Which of the point defects in crystals that contain germanium has the maximum gap near the Fermi level we need

Goal: find, among 11 point defects in crystals that contain germanium, a crystal whose maximum gap near the Fermi level is 2.099 eV give or take 0.080 eV. Method: PBEsol, code: VASP 6.6.1, one crystal per run. The table below lists the distance to the site's neighbours of each candidate, taken from earlier calculations.

| candidate | crystal structure | defect | mean distance to neighbours (Å) |
|---|---|---|---|
| Si13Ge3 | Cm | P-doped, cell of 32 atoms | 2.372 |
| GeSnO4 | P-42_1m | In-doped, cell of 24 atoms | 2.119 |
| Si9Ge | R3m | B-doped, cell of 30 atoms | 2.090 |
| Mg2SiGeN4 | Pc | C-doped, cell of 32 atoms | 2.000 |
| Zr2SiGeO8 | P-4m2 | Sb-doped, cell of 24 atoms | 1.962 |
| GeSnN2 | Ima2 | In-doped, cell of 32 atoms | 2.299 |
| SiGe2Sn3N8 | C2/m | In-doped, cell of 28 atoms | 2.177 |
| Si3Ge3N8 | Imm2 | Ga-doped, cell of 28 atoms | 2.028 |
| ZnGeN2 | R-3m | Mg-doped, cell of 28 atoms | 2.213 |
| Li4GeO4 | Cmcm | Sb-doped, cell of 36 atoms | 1.986 |
| HfGeO4 | Cmmm | 25% F, −0.8% biaxial strain in the (010) plane | 2.077 |

Among point defects in crystals that contain germanium, a larger distance to the site's neighbours mostly goes with a smaller maximum gap near the Fermi level, according to earlier results. This tells us where to look first.

Our first calculation is for In-doped SiGe2Sn3N8: 0.733 eV. That is too low, so next we take a crystal with a smaller distance to the site's neighbours: Sb-doped Li4GeO4, whose distance to the site's neighbours is 1.986 Å. It gives 2.143 eV. That is close enough to 2.099 eV, and this crystal is the one we were after.